Shear modulus across crystals of three elements: locating a wanted value

Among 10 crystals of three elements, we want one with a shear modulus of 63 GPa, give or take 4 GPa. The calculations use MACE-MPA-0 in MACE 0.3.16 and treat one candidate per run.

Earlier calculations have already provided the mean nearest-neighbour distance of these candidates. They are listed here.

| candidate | structure | mean nearest-neighbour distance (Å) |
|---|---|---|
| Ti4GaSn | P-6m2 | 2.70 |
| FeNi2Pt2 | R-3m | 2.56 |
| Ni2CuRu | R3m | 2.52 |
| Lu2MgAl | Heusler | 3.13 |
| TlAgS | Pnma | 2.73 |
| Sc3In2N5 | I4/mmm | 2.25 |
| TiVO4 | P-42_1m | 1.95 |
| Sc3AlN4 | R-3m | 2.19 |
| Cr2AlB | P6_3/mmc | 2.17 |
| In5As4P | Cm | 2.64 |

To choose the next candidate, the workflow relies on earlier results for crystals of three elements: in these, a larger mean nearest-neighbour distance mostly comes with a lower shear modulus.

The search begins with TlAgS, whose shear modulus is 9 GPa. The target lies above this result, so the search continues with Sc3In2N5, which has a smaller mean nearest-neighbour distance of 2.25 Å. It yields 112 GPa. Fitting a straight line to the last two results places the target at a mean nearest-neighbour distance of about 2.48 Å. Ni2CuRu, at 2.52 Å, is the closest of those left, and its result is 90 GPa. The result is above the target. We move to a crystal with a larger mean nearest-neighbour distance, Ti4GaSn at 2.70 Å, and obtain 65 GPa. That settles it after four runs: this crystal is the one we were looking for.